### Among crystals of space group P3m1 that contain phosphorus: which crystal has the net spin moment per atom we need

Our candidates are 11 crystals of space group P3m1 that contain phosphorus. The goal is a net spin moment per atom of 1.707 μB, within 0.060 μB. Each calculation uses PBEsol in VASP and covers one crystal.

From earlier calculations, each candidate has a known volume per atom. The table collects them.

| candidate | volume per atom (Å³) |
|---|---|
| Ni2PCl | 14.697 |
| Mn2PBr | 19.065 |
| EuZn2BiP | 22.796 |
| MnSnPN | 16.050 |
| VMnAsP | 13.423 |
| LiCrPBr | 17.366 |
| EuZn2AsP | 19.784 |
| Ni2PBr | 17.105 |
| EuGeP2 | 26.320 |
| EuZnCdP2 | 20.520 |
| Co2PCl | 14.029 |

To choose, we use what earlier results show for crystals of space group P3m1 that contain phosphorus. Those with a larger volume per atom mostly have a larger net spin moment per atom as well. Our first calculation is for Co2PCl. It gives 0.500 μB. The result is too low. We move to a larger volume per atom and take EuZnCdP2 (20.520 Å³). It gives 1.399 μB. The linear estimate from the last two results is a volume per atom of about 22.744 Å³. EuZn2BiP, at 22.796 Å³, is the nearest one left. Its result is 1.396 μB. This is further from the target than before, even though EuZn2BiP was chosen by the rule of thumb. Clearly the volume per atom is not the only thing that matters. We keep going. We are below the target. So we look for a larger volume per atom. EuGeP2, at 26.320 Å³, gives 1.697 μB. So the search ends here, after four runs. This is the crystal we wanted.